Maximum zone-centre phonon frequency without LO shift of TiC (rock salt) as a function of pressure

The question is which pressure brings the maximum zone-centre phonon frequency without LO shift of TiC (rock salt) to 566.5 cm⁻¹, with a tolerance of 1.0 cm⁻¹. It is answered with PBEsol calculations in VASP. The available settings are limited to 0, 2.5, 5 and 7.5 GPa.

The initial run is at 0 GPa. It gives 539.9 cm⁻¹.

Starting from an extreme setting gave a value that is too low. That leaves settings on one side only, and the next run, with 5 GPa, gives 557.9 cm⁻¹.

The last two runs define a straight line that meets the target at about 7.4 GPa. Running at the nearest available setting, 7.5 GPa, gives 566.5 cm⁻¹.

This run is within the tolerance. No further settings are tried.